BPO4 (I-4): setting the density by changing the biaxial strain in the (001) plane

For BPO4 (I-4), the biaxial strain in the (001) plane is changed until the density is 2.749 g/cm³, within 0.004 g/cm³. All runs are done with PBEsol in Quantum ESPRESSO 7.5. Only the values 0, +0.75, +1.5 and +2.25 % can be sampled in the calculations.

The starting point is +0.75 %. It gives 2.718 g/cm³.

The value is too low at this point. We moved to 0 %, since stretching a crystal usually lowers its density. The new value is 2.748 g/cm³.

This meets the target of 2.749 g/cm³ within the tolerance. The search ends.